# Minimum direct gap among crystals of two elements

Search across 11 crystals of two elements. Target minimum direct gap: 4.232 eV ± 0.200 eV. Each candidate is run with PBE+D3(BJ) in SIESTA 5.4.2. All structures were relaxed with PBEsol before these calculations. The table lists the known mean atomic mass of each candidate.

```
candidate  structure  mean atomic mass (u)
CdSe        wurtzite                    96
La2O3          P-3m1                    65
Si3N4          I-43d                    20
GeO2          rutile                    35
SiO2          P6_222                    20
SnO2          P3_121                    50
SiO2        I4_1/amd                    20
SiO2        P4_32_12                    20
Ga2O3           C2/m                    37
SiC              R3m                    20
Al4O5           Cmcm                    21
```

Guide for the selection: in earlier results for crystals of two elements, mean atomic masses and minimum direct gaps mostly move in opposite directions.

1. The first crystal calculated is CdSe, with a minimum direct gap of 0.852 eV.
2. This lies below the target. A crystal with a lower mean atomic mass is tried next: SnO2, at 50 u. The result is 1.859 eV.
3. Result too low. Next candidate Al4O5, mean atomic mass 21 u, lower than before. Result 1.204 eV.
4. The result for Al4O5 moved away from the target, against the rule of thumb. Mean atomic mass is not all that counts. Result too low. Next candidate Si3N4, mean atomic mass 20 u, lower than before. Result 4.162 eV.

Match found after four runs: this is the crystal that was sought.